For CoNiB (Fmmm), the share of Ni replaced by Pt is sought at which the lattice parameter b comes to 7.43 Å, with a tolerance of 0.03 Å. The runs are PBEsol calculations performed in VASP 6.6.1. The available runs are restricted to 0, 25, 50, 75 and 100 %, and no intermediate settings can be computed.

The initial run is made at 25 % and yields 7.05 Å. This is too low, and a single run does not show in which direction to move. A second run is therefore made at 0 %, giving 6.94 Å. The last step went in the wrong direction, so the next run is made at 50 %, on the other side. It gives 7.18 Å. Since the last step moved towards the target without reaching it, the setting is advanced further, to 100 %, where the value is 7.44 Å. The target, 7.43 Å, is thus reached within the tolerance after four runs.